Among 12 crystals of space group Pm-3m, we look for one whose density comes to 3.834 g/cm³, with a tolerance of 0.300 g/cm³. We compute the density candidate by candidate, using r2SCAN in GPAW 26.7.0.

We already know the mean atomic mass of all candidates, as the following table shows.

```
candidate	mean atomic mass (u)
Ca3AsCl3	43.07
LaPd3B	93.80
ScAl3N4	22.74
Na3LiBr4	49.44
Zr3TaC4	62.83
Li8SeS3	19.22
Ta4CN3	97.23
Ca4TeSe3	65.60
NaLi3Br4	45.43
Sc3TlC	70.25
Mg3NiO4	24.45
Nb4CN3	53.21
```

Earlier results for crystals of space group Pm-3m show that those with a higher mean atomic mass mostly have a higher density. I use this to guide the choice. We start with LaPd3B, whose density comes out at 9.159 g/cm³. This is above the target, so we pick a crystal with a lower mean atomic mass next: Nb4CN3, with a mean atomic mass of 53.21 u. It gives 8.164 g/cm³. To bring the result down, we look for a crystal with a lower mean atomic mass. Mg3NiO4, at 24.45 u, gives 4.402 g/cm³. From a linear estimate based on the last two results, we expect the target near a mean atomic mass of 20.11 u. The nearest remaining candidate is Li8SeS3, at 19.22 u, which yields 1.974 g/cm³. A straight line through the last two results places the target at a mean atomic mass of about 23.23 u. Of the remaining candidates, ScAl3N4 comes closest (22.74 u), and it gives 4.096 g/cm³. This matches 3.834 g/cm³ within the tolerance, so the search ends here after five runs.